Which of 14 crystals of space group Pmn2_1 has a formation energy of -0.3265 eV/atom, within 0.0700 eV/atom? The formation energy is calculated with PBE in the unnamed plane-wave code, one candidate at a time. Previous work has computed the mean nearest-neighbour distance for each candidate. The table collects these values.

| candidate | mean nearest-neighbour distance (Å) |
|---|---|
| SrSn2PbO6 | 2.1809 |
| Ru2SbP | 2.4888 |
| VMnO4 | 1.8946 |
| CuInS2 | 2.3654 |
| NiAgSnSb | 2.6750 |
| OsBiP | 2.4714 |
| InCoAgSb | 2.6324 |
| GaAlSb2 | 2.6902 |
| ScNbB2 | 2.1462 |
| NiPdSi2 | 2.3571 |
| Cu2HgSnS4 | 2.3728 |
| FeCoB2 | 1.9595 |
| NiRu5 | 2.6227 |
| HgCdSe2 | 2.6915 |

For crystals of space group Pmn2_1, the mean nearest-neighbour distance and the formation energy tend to rise together. Earlier results show that a larger mean nearest-neighbour distance mostly means a higher formation energy. The search follows that hint.

The first calculation is for NiPdSi2. It yields -0.4750 eV/atom.

That is too low, so the next candidate should have a larger mean nearest-neighbour distance. The choice is Cu2HgSnS4, whose mean nearest-neighbour distance is 2.3728 Å. It gives -0.2995 eV/atom.

That makes this crystal the answer. It took two runs to find it.